Finding the biaxial strain in the (110) plane that gives WO3 (P4/nmm) a chosen volume per atom

Goal: a volume per atom of 14.3 Å³ for WO3 (P4/nmm), within 0.1 Å³, by choosing the biaxial strain in the (110) plane. Method: SevenNet-l3i5, run in SevenNet 0.13.0. Only the settings -3, -2, -1 and 0 % are open to us.

At -3 %, the first run yields 13.7 Å³.

So far the value is too low. We know that stretching a crystal usually gives it more volume. The search therefore moves to -1 %. The result is 14.2 Å³.

That result is close enough to the target of 14.3 Å³. The search stops here.